For TiPtGe (half-Heusler), the share of Pt replaced by Ni giving a Poisson's ratio of 0.2629 within 0.0030 is located with PBEsol calculations in VASP. Runs are restricted to 0, 25, 50, 75 and 100 %, and no other settings can be used.

A first run is made at 25 %, giving 0.3142. The value is too high. To find which way to go, a run at 0 % is made, giving 0.3297. The step was in the wrong direction. At 75 %, on the opposite side, 0.2843 is obtained. Not far enough yet. The next run is made further on, at 100 %, and gives 0.2625. Since the target is reached within the tolerance, the search is complete.